**The strain along [010] under uniaxial stress at which FeNiB2 (Amm2) reaches a given maximum atomic spin moment**

This part of the data set asks at which strain along [010] under uniaxial stress the maximum atomic spin moment of FeNiB2 (Amm2) reaches 0.359 μB, within 0.008 μB. The answer comes from calculations with LDA in VASP. Within this data set, results can only be looked up at -2.4, -1.2, 0, +1.2 and +2.4 %.

Starting at 0 %, the calculation gives 0.458 μB. The value is above the target, and a single run does not show the direction to take. A second run at +2.4 % gives 0.514 μB.

The direction was wrong, so the next setting is -2.4 %, on the opposite side. The result is 0.354 μB. Since this falls within the tolerance, the search is complete.